Which share of Ti replaced by Zr gives Ti2PTe2 (single layer) a mean nearest-neighbour distance of 2.57 Å, within 0.01 Å? This is determined with PET-OMAD-S in UPET. The settings open to calculation are 0, 25, 50, 75 and 100 %, and no others.

A first run at 50 % yields 2.64 Å. The result lies above the target, and a single run gives no direction. The run at 25 % gives 2.60 Å.

Taking the last two runs as a straight line, the target falls at about 6 %. The closest setting available, 0 %, yields 2.57 Å. The result is within the tolerance, and the search stops.